# Tuning the lattice parameter a of NbWMo (P3m1) by pressure

Using GPAW 26.7.0 and r2SCAN, a series of runs was performed on NbWMo (P3m1) to locate the pressure at which its lattice parameter a equals 4.516 Å within 0.002 Å. The available settings are limited to 0, 2, 4 and 6 GPa.

The value obtained at 0 GPa, the starting point, is 4.527 Å. The result up to this point is too high. Given that pressure usually shortens the lattice parameters, the setting 2 GPa is taken next, and it gives 4.515 Å. This result is close enough to the target, within the stated tolerance, and the search ends at this point. Between the runs, interpolation gives about 1.83 GPa as the setting for precisely 4.516 Å.